At what biaxial strain in the (001) plane does GaAs (zinc blende) reach a volume per atom of 22.30 Å³, to within 0.06 Å³? Calculations with PBEsol in VASP can settle this. Only the following settings are available for the runs: -4.5, -3, -1.5 and 0 %.

At −3 % the result is 21.90 Å³.
At this point the result is too low. The physics helps here: stretching a crystal usually gives it more volume. So 0 % is the sensible next step, and it returns 22.67 Å³.
A straight line through the last two runs reaches the target at about −1.4 %. The nearest available setting is −1.5 %, which gives 22.29 Å³.
That meets the target within the tolerance, and the search ends here.